A crystal with a band gap of 1.99 eV, within a tolerance of 0.20 eV, is sought among 12 crystals of four elements. Calculations are performed one crystal at a time, with HSE06@PBE in GPAW. These calculations start from structures relaxed with a different method, PBEsol. The table below lists the candidates together with their mean atomic mass, which is available beforehand.

| candidate | structure | mean atomic mass (u) |
|---|---|---|
| Hf2ZnHgO6 | R3 | 71.9 |
| La3Al3N2O6 | Cm | 44.4 |
| CsSr2AsCl2 | P-6m2 | 75.7 |
| Ga2In2As3P | Fmm2 | 78.1 |
| Ca2HfSnO6 | Pmm2 | 47.3 |
| BaSrW2O8 | I-4 | 60.1 |
| ZnCd6Te6S | Cm | 109.8 |
| Zn3TeSeS | Imm2 | 72.5 |
| Zn3CdTeS3 | P3m1 | 66.5 |
| Al3GaIn2P6 | Cm | 47.2 |
| KInP2S7 | C2 | 40.0 |
| Na2TaNbO6 | Amm2 | 41.6 |

Among crystals of four elements, a higher mean atomic mass has mostly been found together with a smaller band gap in earlier results, and the search is guided accordingly.

Starting with Ga2In2As3P, a value of 0.79 eV was obtained.

To bring the value up, the next pick had a lower mean atomic mass. It was BaSrW2O8, whose mean atomic mass was 60.1 u, and the result was 6.26 eV.

A linear estimate from the last two points places the target near a mean atomic mass of 74.2 u. The closest remaining candidate is CsSr2AsCl2, at 75.7 u, which yielded 1.16 eV.

Joining the last two results by a straight line, the target corresponds to a mean atomic mass of approximately 73.2 u. The calculation for Zn3TeSeS, the nearest remaining candidate at 72.5 u, gave 2.05 eV.

This crystal reproduces 1.99 eV within the tolerance and is therefore the one that was looked for.